**The density of states near the Fermi level of crystals of space group C2/m and the choice of a suitable crystal**

Using SCAN in VASP, the density of states near the Fermi level is calculated for one candidate after another, in order to find which of 13 crystals of space group C2/m reaches 0.354 states/eV per atom within 0.020 states/eV per atom. All calculations use crystal structures that had previously been relaxed with PBEsol.

The table below lists the mean atomic mass of each candidate, which is already known.

```
candidate   mean atomic mass (u)
TaMnSi2Pb2                 117.7
AlRuBi2O6                   64.2
KBaFe4As4                   69.9
IrRu                       146.6
NbMnSi2Pb2                 103.1
TiO                         31.9
SrScFe4Ge4                  64.6
TiMnSi2Pb2                  95.6
Cr2CuS4                     42.3
Mn2ZnNi4Ge                  60.3
Zr2NbTe6                   115.7
Co2NiPt                     92.9
WP2                         81.9
```

Among crystals of space group C2/m, a higher mean atomic mass has in earlier results mostly gone with a higher density of states near the Fermi level, and the search is guided accordingly.

1. The first candidate is TiMnSi2Pb2, whose density of states near the Fermi level comes out as 0.524 states/eV per atom.
2. The value is too high. Taking SrScFe4Ge4 next, whose mean atomic mass is 64.6 u and thus lower, gives 0.486 states/eV per atom.
3. Since the value is too high, a candidate with a lower mean atomic mass is chosen, namely Cr2CuS4 (42.3 u). The calculation gives 0.365 states/eV per atom.

This crystal is therefore the one sought, and the search ends.